The share of W replaced by Ta at which TiW7 (Cmmm) reaches the target distance to the site's neighbours

For TiW7 (Cmmm), the distance to the site's neighbours is to be brought to 2.7772 Å, within 0.0030 Å, by varying the share of W replaced by Ta. Calculations with r2SCAN in the unnamed plane-wave code supply the values. Only the settings 0, 3.57, 7.14 and 14.29 % can be computed.

The search begins at 14.29 %, which gives 2.7826 Å. A value too high at the extreme setting leaves settings on one side only. Of these, 7.14 % comes next. Its result is 2.7688 Å. The search ends without a match. Settings 7.14 % and 14.29 % are neighbours, and their results bracket the target of 2.7772 Å. Neither is within the tolerance. The nearest result is 2.7826 Å, from 14.29 %. Linear interpolation places the target at about 11.5 %.